## A search over crystals of space group Immm that contain tin for a set Young's modulus

The task is to find, among 14 crystals of space group Immm that contain tin, a crystal whose Young's modulus is 88.9 GPa. A deviation of 10.0 GPa is allowed. The calculations use MACE-MPA-0 in MACE, one crystal after another.

The table lists the formation energy for each candidate. These values come from earlier calculations.

| candidate | formation energy (eV/atom) |
|---|---|
| HfSi2SnO8 | −2.6332 |
| Si3GeSn4O16 | −2.0702 |
| Si3SnO8 | −2.4232 |
| HfGeSn2O8 | −2.2277 |
| TiSi2SnO8 | −2.5379 |
| Si2GeSnO8 | −2.1970 |
| ZrHf2SnO8 | −3.1558 |
| SiGeSn6O16 | −1.8906 |
| Ti2GeSnO8 | −2.4687 |
| Hf2GeSnO8 | −2.7053 |
| La3Sn2N3O4 | −1.7778 |
| SiSn3O8 | −1.9807 |
| Ba2Sn3 | −0.5862 |
| Ni6Cu2AuSn3 | −0.1276 |

To choose, we look at earlier results for crystals of space group Immm that contain tin. There, a lower Young's modulus mostly goes with a higher formation energy. The search begins with Si2GeSnO8, which gives 346.8 GPa. The value exceeds the target. Next is Ni6Cu2AuSn3, with a higher formation energy, namely −0.1276 eV/atom. The calculation gives 90.5 GPa. This is the crystal sought. We found it after two runs.